The pressure required for the minimum direct gap of SnC (P6_3mc) to reach 1.625 eV, within a tolerance of 0.030 eV, is located by a series of r2SCAN runs in the unnamed code. Calculations were restricted to 0, 4, 8, 12 and 16 GPa.

At 0 GPa, a value of 1.069 eV is obtained.

The value from the first run at an extreme setting was found to be too low, which left settings on one side only. 4 GPa was taken next and gave 1.236 eV.

A straight line through the last two runs reaches the target at about 13.3 GPa. The nearest available setting, 12 GPa, gives 1.510 eV.

From a straight line through the two most recent results, the target is expected at about 15.4 GPa. At 16 GPa, the nearest available setting, 1.625 eV is obtained.

This result is within the tolerance, so the search was concluded.